### Searching crystals of four elements for a target longitudinal speed of sound

Using PBEsol in SIESTA 5.4.2, we calculate the longitudinal speed of sound of 11 crystals of four elements one after another until one reaches 2.9 km/s within 0.2 km/s. We collect the mean nearest-neighbour distance of the candidates, taken from earlier calculations, in the following table.

```
candidate    structure  mean nearest-neighbour distance (Å)
AlGa2SbP2         P3m1                                2.415
MgZnGa4O8        F-43m                                1.987
SrHf2PbO6        Fm-3m                                2.224
Zn2CdHgS4        P-42m                                2.396
Al3CuAs2Te2      P-4m2                                2.515
ZnCdHg2S4        P-42m                                2.424
CsKPdF6          F-43m                                2.173
Sr2ZrTiO6         P4/m                                2.111
Sc2AlInN4         C2/m                                2.166
RbKWCl6          F-43m                                2.607
ZnPdPb2O6           R3                                2.081
```

For crystals of four elements, earlier results link a larger mean nearest-neighbour distance to a lower longitudinal speed of sound in most cases, which directs the search.

The search begins with Sr2ZrTiO6, which yields 7.7 km/s. This is too high, so we turn to a crystal with a larger mean nearest-neighbour distance: Al3CuAs2Te2, with 2.515 Å, gives 4.8 km/s. To bring the value down, we select RbKWCl6, whose mean nearest-neighbour distance of 2.607 Å is larger, and obtain 2.8 km/s. This crystal meets the requirement, and no further candidates need checking.